Search among crystals of space group P-43m for a given longitudinal speed of sound

Goal: a longitudinal speed of sound of 5.140 km/s, within 0.100 km/s, among 11 crystals of space group P-43m. One candidate per run, calculated with PBEsol in VASP 6.6.1.

The following volumes per atom come from earlier calculations on the candidates.

| candidate | volume per atom (Å³) |
|---|---|
| AlGa3Sb4 | 28.73 |
| Li4Al4SiGe3 | 17.46 |
| MgHg3Te4 | 34.33 |
| Hf4Ni4GeSn3 | 17.78 |
| Na5Li3Te4 | 28.54 |
| Zr4CoIr3Sb4 | 20.16 |
| LuY3Ni4Sb4 | 20.35 |
| TaAu3S4 | 25.17 |
| Zn4TeO3 | 15.03 |
| MgCd3Te4 | 34.00 |
| Al4AsP3 | 21.05 |

Within crystals of space group P-43m, candidates with a larger volume per atom have mostly shown a lower longitudinal speed of sound in earlier results, which directs the selection.

First, LuY3Ni4Sb4 is calculated. Its longitudinal speed of sound is 4.862 km/s.

Next, with a smaller volume per atom: Zr4CoIr3Sb4 (20.16 Å³), giving 5.072 km/s.

The crystal therefore meets the target 5.140 km/s, which completes the search.